Adjustment of pressure to set the maximum atomic spin moment of KMnP (P4/nmm)

The pressure is sought at which KMnP (P4/nmm) has a maximum atomic spin moment of 1.73 μB, with a tolerance of 0.02 μB. Calculations with PBE in VASP 6.6.1 decide the question. The set of permitted settings is restricted to 0, 2, 4 and 8 GPa.

Starting at 8 GPa, the result is 1.39 μB. An extreme setting was used first and gave a value below the target. The search is thus confined to the settings on the opposite side, of which 4 GPa is taken next. It yields 1.48 μB. The last step moved in the right direction but not far enough, so the next run is at 2 GPa, further on. It gives 1.72 μB. The deviation from 1.73 μB is within the tolerance. The search is complete after three runs.